### Determining the pressure that yields a target lattice parameter c in ZrTe2 (CdI2 type)

For ZrTe2 (CdI2 type), the pressure is to be found at which the lattice parameter c equals 6.38 Å within 0.01 Å. To this end, a series of calculations is performed in Quantum ESPRESSO with LDA. Runs were possible at 0, 2, 4 and 6 GPa only, and the discussion below is confined to these settings.

The first calculation, at 0 GPa, gives 6.48 Å. At 4 GPa, the calculation gives 6.32 Å. This setting was selected because the preceding value was too high and because pressure usually shortens the lattice parameters. A straight line through the last two results reaches the target at about 2.5 GPa. The nearest available setting is 2 GPa, which gives 6.38 Å. The result agrees with the target of 6.38 Å to within the tolerance, so no further runs are required.

The table that follows records each run in turn, from the first to the last.

| pressure (GPa) | c (Å) |
|---|---|
| 0 | 6.48 |
| 4 | 6.32 |
| 2 | 6.38 |